At which strain along [0001] under uniaxial stress does the volume per atom of Sc4ZnGa2Ru (R-3m) come to 17.35 Å³, within 0.01 Å³? The search answers this with PBEsol calculations in GPAW 26.7.0. Calculations are available only at -2.25, -1.5, -0.75 and 0 %.

Run 1 is at −2.25 % and gives 17.19 Å³.

A result that is too low calls for a change of setting. The change is chosen because stretching a crystal usually gives it more volume. −0.75 % is taken next. It yields 17.35 Å³. The tolerance is met. The search took two runs in total.